# Finding the pressure at which ZrReTe2S2 (P-6m2) reaches a target density

The goal is a density of 7.355 g/cm³ for ZrReTe2S2 (P-6m2), within 0.020 g/cm³, by adjusting the pressure. The runs below were done with rev-vdW-DF2 in CP2K. Only the following settings can be run: 0, 0.5, 1, 1.5 and 2 GPa.

A first run at 0 GPa comes out at 7.148 g/cm³. Here it helps to recall that pressure raises the density. The value is currently too low, so the next run uses 1 GPa and gives 7.317 g/cm³. The direction was right, but the step was too short. At 2 GPa the result is 7.465 g/cm³. With the target between the values at 1 GPa and 2 GPa, the next setting is 1.5 GPa. The result is 7.396 g/cm³. The search ends without a match. Settings 1 GPa and 1.5 GPa are neighbours, and their results bracket 7.355 g/cm³, yet both fall outside the tolerance. Of the two, 1 GPa comes closest at 7.317 g/cm³. Interpolating linearly between them puts the target at roughly 1.24 GPa.

The full list of runs, in the order they were carried out, is below.

```
pressure (GPa)	density (g/cm³)
0	7.148
1	7.317
2	7.465
1.5	7.396
```